Looking through crystals of space group R-3m for a target value of net spin moment per atom

Question: which of 13 crystals of space group R-3m has a net spin moment per atom of 1.69 μB, within 0.04 μB? The net spin moment per atom is calculated for one candidate at a time, with MS2 in VASP 6.6.1. Geometries come from an earlier relaxation with PBEsol.

The table below gives the density of states near the Fermi level of the candidates as found in earlier calculations.

| candidate | DOS within 0.2 eV of the Fermi level (states/eV per atom) |
|---|---|
| NiPt | 0.5 |
| NbCr4C5 | 0.4 |
| TiCr4C5 | 0.4 |
| FePt | 0.7 |
| CoPt | 1.1 |
| Mn2Ni4HgSi | 0.6 |
| FeNi | 0.8 |
| CoCu3 | 0.4 |
| Co3Pb2 | 0.4 |
| FeRu | 0.9 |
| Fe2TeO | 0.8 |
| Fe3Pb2 | 0.4 |
| Mn2Ni4AuSi | 0.7 |

Choice of candidate uses a trend from earlier results: among crystals of space group R-3m, those with a higher density of states near the Fermi level mostly have a larger net spin moment per atom.

1. Beginning with Fe3Pb2 gives 1.38 μB.
2. To bring the value up, Mn2Ni4HgSi is chosen (density of states near the Fermi level 0.6 states/eV per atom, higher). Result: 1.09 μB.
3. The result for Mn2Ni4HgSi moved away from the target, against the rule of thumb. So the density of states near the Fermi level is not all that counts. To bring the value up, FeNi is chosen (density of states near the Fermi level 0.8 states/eV per atom, higher). Result: 1.67 μB.

Match found. The search ends with this crystal.